How the share of Ge replaced by C can be chosen to give GeSn (zinc blende) a set lattice parameter a

The question for GeSn (zinc blende) is this: at which share of Ge replaced by C does its lattice parameter a come to 5.007 Å, within 0.050 Å? Calculations with PET-OMAD-S in UPET will tell us. We should keep in mind that runs are possible only at 0, 25, 75 and 100 %.

Starting at 0 %, we obtain 6.110 Å. The first run was made at one end of the range of settings, and its value came out too high. Only settings on one side of it are left to try, so we turn next to 25 %, which gives 5.839 Å.

We are moving in the right direction but have not gone far enough. Continuing to 100 %, we obtain 5.033 Å. Since this is within the tolerance of the target, the search ends at this point.

All of the runs described above appear in the table below, which keeps them in the order in which they were made.

```
share replaced (%),a (Å)
0,6.110
25,5.839
100,5.033
```